Which strain along [0001] under uniaxial stress yields the wanted volume per atom in Si3Ge9Sn4 (P3m1)

The goal is the strain along [0001] under uniaxial stress at which Si3Ge9Sn4 (P3m1) has a volume per atom of 25.977 Å³, to within 0.020 Å³. Each run uses GFN1-xTB in tblite. The choice of setting is limited to -1.5, 0, +1.5 and +3 %.

At 0 %, the result is 25.788 Å³.

So far the result is too low. We know that stretching a crystal usually gives it more volume. That points to +1.5 %, which gives 25.945 Å³.

The value is still short of the target, though moving the right way. The next run, at +3 %, gives 26.023 Å³.

The search ends without a match. The target, 25.977 Å³, lies between the results for +1.5 % and +3 %, and both miss the tolerance. Closest: +1.5 %, giving 25.945 Å³. Linear interpolation puts the target near +2.1 %.